Biaxial strain in the (010) plane as a control on the density of states near the Fermi level of WMoSi2Ge2 (Cm)

This search targets a density of states near the Fermi level of 0.148 states/eV per atom, within 0.006 states/eV per atom, for WMoSi2Ge2 (Cm). The variable is the biaxial strain in the (010) plane, and PBEsol calculations in SIESTA 5.4.2 supply each value. A prior relaxation with r2SCAN supplies the crystal structures for these calculations. We restrict the runs to -1.2, 0, +1.2 and +2.4 %, and no intermediate settings are computed.

Starting at 0 %, we find 0.137 states/eV per atom.

The value lies below the target. One run alone does not reveal the direction, so we try +1.2 % next and obtain 0.168 states/eV per atom. The target of 0.148 states/eV per atom falls between the results for 0 % and +1.2 %, and no setting lies between these two. Neither result is within the tolerance. The best available choice is 0 %, with 0.137 states/eV per atom, while a straight line between the two results reaches the target at about +0.4 %.